**Electron affinity among films with (100) faces that contain oxygen**

Our aim was to find a candidate among 12 films with (100) faces that contain oxygen with an electron affinity within 0.1 eV of 4.1 eV. The calculations were done one crystal at a time in the unnamed code with r2SCAN.

We start from the mean nearest-neighbour distances of the candidates, which were calculated before:

| candidate | crystal structure | film | mean nearest-neighbour distance (Å) |
|---|---|---|---|
| SrCaTi2O6(100) | I-42m | 5.4 Å | 1.95 |
| SrBiClO2(100) | Cmcm | 8.5 Å | 2.39 |
| Ba2Sr2P2O(100) | I4/mmm | 4.8 Å | 2.78 |
| ZrTiO4(100) | Pmma | 3.9 Å | 1.89 |
| LaAgSO(100) | P4/nmm | 8.2 Å | 2.41 |
| CdSO4(100) | Pmn2_1 | 13.0 Å | 1.60 |
| LaClO(100) | P4/nmm | 6.2 Å | 2.56 |
| HfO2(100) | P4_2/nmc | 8.8 Å | 2.05 |
| Li2ScInO4(100) | I-4m2 | 8.5 Å | 2.09 |
| Zn2GaNO2(100) | Cmc2_1 | 9.6 Å | 1.91 |
| Li2MgZrO4(100) | I-4m2 | 10.5 Å | 2.06 |
| KLaTi2O6(100) | I-42m | 8.2 Å | 2.00 |

Previous results for films with (100) faces that contain oxygen suggest that the mean nearest-neighbour distance and the electron affinity tend to move in opposite directions: a larger mean nearest-neighbour distance mostly means a smaller electron affinity. We let this guide our choice.

For Li2ScInO4(100), our first candidate, we get an electron affinity of 2.3 eV. This is lower than we want, so we went to CdSO4(100), whose mean nearest-neighbour distance of 1.60 Å is smaller. We get 4.3 eV. Since this is too high, the next candidate should have a larger mean nearest-neighbour distance. We chose ZrTiO4(100) (1.89 Å) and got 4.1 eV. That is close enough, so this is the one.